**The volume per atom of TiPbSO2 (P4mm) as a function of the pressure**

Calculations with UPET 0.3.1, using PET-MAD-S 1.6, are employed to determine the pressure at which the volume per atom of TiPbSO2 (P4mm) equals 14.728 Å³ to within 0.100 Å³. Calculations are, however, available only at 0, 5, 10 and 20 GPa, so the answer must be drawn from these settings alone.

Starting at 5 GPa, one obtains 15.686 Å³.

Because pressure lowers the volume per atom, a value that is too high indicates which side of the range to explore. The next run, at 10 GPa, yields 14.666 Å³.

This falls within the tolerance, and the search concludes after two runs.

The runs, interpolated, suggest that 14.728 Å³ itself corresponds to approximately 9.70 GPa.